At what strain along [100] under uniaxial stress does CuO (P4_2/mmc) reach a volume per atom of 11.13 Å³, within 0.01 Å³? Calculations with PBE in VASP 6.6.1 can answer that, as follows. Only the following settings can be run: -2, -1, 0, +1 and +2 %.

I started at +1 %, which gives 11.30 Å³.

The value so far is too high. Since stretching a crystal usually gives it more volume, the next setting to try is -1 %, which gives 11.19 Å³.

Fitting a straight line to the last two runs gives roughly -2.1 %. Taking the nearest available setting, -2 %, the result is 11.13 Å³.

That falls within the tolerance around the target, which ends the search.